For TiS2 (CdI2 type), the biaxial strain in the (0001) plane is sought that gives a Fermi velocity of 3.0 ×10⁵ m/s to within 0.1 ×10⁵ m/s. Each setting is evaluated with PBE+D3(BJ) in VASP 6.6.1. Calculations are available only at -3, -1.5, 0 and +1.5 %, so the question can be answered only for these settings.

Starting at 0 %, the calculation returns 3.4 ×10⁵ m/s. A second run at −3 % serves to find the direction, as the first value is too high. This run yields 4.2 ×10⁵ m/s. According to a linear estimate from the last two runs, the target lies at about +1.5 %. A run at the nearest available setting, +1.5 %, gives 3.0 ×10⁵ m/s. This lies within the tolerance, and the search ends.